Tuning the film height of PtSeS (single layer) by biaxial strain in its plane

The question is at which biaxial strain in its plane the film height of PtSeS (single layer) reaches 2.58 Å, within 0.01 Å. We answer it with PBEsol calculations in CP2K 2026.2. In this protocol, the allowed settings are fixed to 0, +1, +2 and +3 %. Intermediate settings cannot be run.

Run 1 is made at 0 %. Result: 2.63 Å. The first run used a setting at one end of the available range, and its result came out too high. Only settings on one side are left to try, so the next run uses +2 %. It gives 2.54 Å.

The last two runs, joined by a straight line, point to roughly +1.1 %. At +1 %, the nearest setting available, the result is 2.58 Å. The result is within the tolerance, which completes the search. In total we made three runs.